This section determines the biaxial strain in the (0001) plane at which the volume per atom of TiVWC2 (R3m) reaches 11.25 Å³, within 0.03 Å³. The question is answered by calculations with PET-MAD-S 1.6 in UPET. For this purpose, computations are limited to the values 0, +1.2, +2.4 and +3.6 %.

The first run, at 0 %, gives 11.09 Å³. It is known that stretching a crystal usually gives it more volume. As the value at this stage is too low, the search proceeds to +1.2 %, which gives 11.27 Å³. The target is thereby reached within the tolerance, and the search closes after two runs.